### Setting the mean nearest-neighbour distance of Ti8CN3 (C222) by variation of biaxial strain in the (001) plane

The biaxial strain in the (001) plane giving a mean nearest-neighbour distance of 2.098 Å ± 0.002 Å for Ti8CN3 (C222) is sought. Runs are made with r2SCAN in VASP 6.6.1. Calculations can be carried out at 0, +1.2, +2.4 and +3.6 % and at no other settings.

Run 1, at 0 %: 2.065 Å. The value so far is too low. Since stretching a crystal usually moves its atoms apart, the next setting was taken on the side this indicates: +2.4 %, which gave 2.089 Å. By a straight line through the two latest results, the target lies at about +3.3 %. The run at +3.6 %, nearest to it, gives 2.099 Å. The result lies within the tolerance of the target, so the search was ended after three runs.